# Matching a required minimum direct gap within a set of crystals of four elements

This record addresses the following question: which of 11 crystals of four elements has a minimum direct gap of 1.45 eV, within 0.20 eV? The minimum direct gap is calculated for one candidate at a time with HSE06 in VASP 6.6.1. The crystal structures were relaxed beforehand with PBEsol. The mean atomic mass of each candidate is already known and is listed below.

| candidate | structure | mean atomic mass (u) |
|---|---|---|
| YbLaAl2O6 | P-3m1 | 46.2 |
| Zn4Te2SeS | P3m1 | 78.5 |
| Tl2HgSiTe4 | I-42m | 143.5 |
| Rb2NaAlF6 | Fm-3m | 33.5 |
| Sr2GaBiO6 | Fm-3m | 55.0 |
| NaTaSO2 | P4/mmm | 53.6 |
| NaLiV2O6 | C2/c | 22.8 |
| Zn3BeSeS3 | R3m | 47.5 |
| SrZrAl2O6 | P4/mmm | 32.9 |
| AlB4As4N | R3m | 38.4 |
| TaNbCu6Te8 | P-42m | 104.7 |

Among crystals of four elements, a higher mean atomic mass has mostly gone with a smaller minimum direct gap in earlier results, and the search uses this as a guide.

AlB4As4N is taken first. Its minimum direct gap comes out as 1.81 eV. To bring the result down, a crystal with a higher mean atomic mass is chosen, namely Zn3BeSeS3 at 47.5 u, and it yields 3.11 eV. The result for Zn3BeSeS3 moved away from the target, contrary to the rule of thumb. The mean atomic mass therefore does not determine the outcome alone. As the result exceeds the target, the next candidate should have a higher mean atomic mass. Zn4Te2SeS, with 78.5 u, yields 1.47 eV. With this result the target of 1.45 eV is met within the tolerance, and this crystal is therefore the answer.